**The thickness of a film with (110) faces at which AlN (zinc blende) reaches a given mean nearest-neighbour distance**

This part of the data set asks at which thickness of a film with (110) faces the mean nearest-neighbour distance of AlN (zinc blende) reaches 1.856 Å, within 0.001 Å. The answer comes from calculations with PBE+D3 in SIESTA. Calculations exist at 4.6, 6.2, 7.7 and 9.3 Å. Settings in between were not run.

At 6.2 Å, the first calculation gives 1.840 Å.

That is too low, but one result alone does not tell which way to move. So the next run is at 4.6 Å, which gives 1.837 Å.

The last step went the wrong way, so the next run is at 9.3 Å, on the other side. It gives 1.859 Å.

Since the results at 6.2 Å and 9.3 Å lie on either side of the target, a run is made at 7.7 Å in between. The result is 1.856 Å.

That lies close enough to the target of 1.856 Å, so no further runs are needed.